## Lattice parameter a of Al4TeSeS2 (P3m1) as a function of pressure

Calculations with r2SCAN+D3(BJ) in VASP 6.6.1 determine the pressure at which the lattice parameter a of Al4TeSeS2 (P3m1) comes to 3.661 Å, within 0.010 Å. Runs are available only at 0, 1.5, 3 and 6 GPa.

The search starts at 6 GPa, which gives 3.630 Å. So far the value was too low. The next setting, 3 GPa, lies on the side indicated by the fact that pressure usually shortens the lattice parameters. Its result was 3.678 Å. No available setting meets the target of 3.661 Å. The results for the neighbouring settings 3 GPa and 6 GPa bracket it, but both lie outside the tolerance. 3 GPa comes closest, at 3.678 Å. A straight line between the two results crosses the target near 4.1 GPa.